Using HSE06 in the unnamed plane-wave code, the electron affinity was computed candidate by candidate to find, among 14 films that contain cadmium, one at 2.815 eV within 0.050 eV.

Earlier calculations had provided the band gap for every candidate, as summarised in the following table.

| candidate | crystal structure | film | band gap (eV) |
|---|---|---|---|
| Cd4HgTe4Se(100) | Imm2 | 4.5 Å | 2.5 |
| CdGeN2(010) | Pna2_1 | 3.4 Å | 2.4 |
| Cd3Hg2SeS4(100) | I-4m2 | 6.3 Å | 1.8 |
| Mg2CdSe3(010) | Cc | 12.7 Å | 3.1 |
| Mg2ZnCd2S5(100) | Imm2 | 6.0 Å | 3.1 |
| CdSiN2(010) | Pna2_1 | 6.7 Å | 2.6 |
| CdSiP2(110) | I-42d | 14.0 Å | 1.8 |
| Zn2Cd2SeS3(11-20) | R3m | 6.0 Å | 2.8 |
| Mg2CdSeS2(010) | Cmc2_1 | 3.6 Å | 4.0 |
| CdHg2Se2S(100) | Cmc2_1 | 6.4 Å | 2.3 |
| Zn4CdTe4Se(100) | Imm2 | 4.3 Å | 3.1 |
| CdAg2SiS4(100) | I-42m | 13.8 Å | 1.7 |
| GaCdSbSe(11-20) | R3m | 6.5 Å | 1.5 |
| CdSn4Se5(100) | I4/m | 9.3 Å | 1.0 |

The selection relied on a trend observed earlier for films that contain cadmium: where the band gap was larger, the electron affinity was mostly smaller. For Mg2CdSe3(010), calculated first, the electron affinity came out as 3.660 eV. As the result was too high, Mg2CdSeS2(010) followed, with a larger band gap of 4.0 eV. It gave 2.815 eV. The search among crystals ended here, as this candidate matched the target within the tolerance.